A search over biaxial strain in the (0001) plane for a target mean nearest-neighbour distance in CrNiSb (P-62m)

This protocol describes a search for the biaxial strain in the (0001) plane at which the mean nearest-neighbour distance of CrNiSb (P-62m) equals 2.6038 Å within 0.0004 Å. All runs use PET-OMat-S in UPET 0.3.1. The runs can only be carried out at the following settings: -0.5, 0, +0.5 and +1 %.

Run 1 is made at 0 %. Result: 2.5968 Å.
Known from physics: stretching a crystal usually moves its atoms apart. With the current value too low, the search moves to +1 % and obtains 2.6040 Å.
Since this value is within the tolerance, we stop here, after two runs.